# Searching crystals of space group P3m1 for a given bulk modulus

The target is a bulk modulus of 123.6 GPa, with a tolerance of 4.0 GPa, among 10 crystals of space group P3m1. Each candidate is calculated separately with PET-OMat-S in UPET 0.3.1. Earlier calculations already provide the volume per atom of all candidates:

| candidate | volume per atom (Å³) |
|---|---|
| MnPdBiSb | 22.1 |
| RuW3N4 | 11.8 |
| Si2Sn | 25.2 |
| Mg3Cd3SeS5 | 25.2 |
| CoRhBiAs | 17.8 |
| Al4Ir2Ru2Mo | 17.1 |
| Al4In2BiAs4P | 26.2 |
| MgZn3Se4 | 24.4 |
| Ge5Pb3 | 30.9 |
| Mn3Cu2PtSb3 | 19.5 |

In earlier results for crystals of space group P3m1, the volume per atom and the bulk modulus mostly move in opposite directions. A larger volume per atom therefore points to a lower bulk modulus, and that guides the choice. Starting with Mn3Cu2PtSb3, the calculated bulk modulus is 80.2 GPa. The result is below the target, so I moved to a crystal with a smaller volume per atom, namely CoRhBiAs at 17.8 Å³. It gives 121.9 GPa. With this result inside the tolerance, the search is complete after two runs.